The biaxial strain in the (001) plane required for a chosen volume per atom in TiCoSb (half-Heusler)

In this exercise, the biaxial strain in the (001) plane is varied until the volume per atom of TiCoSb (half-Heusler) equals 16.066 Å³ within 0.030 Å³. The values are calculated with LDA using Quantum ESPRESSO. Calculations are available only at the following settings: 0, +0.8, +1.6 and +2.4 %.

We begin at 0 %, which yields 15.968 Å³. As the value found so far is too low and stretching a crystal usually gives it more volume, the search continues with +0.8 %. The result at this setting is 16.137 Å³. No available setting meets the target of 16.066 Å³. It lies between the results for the neighbouring settings 0 % and +0.8 %, but both fall outside the tolerance. The nearest result is that for +0.8 %, namely 16.137 Å³, and linear interpolation places the target at about +0.46 %.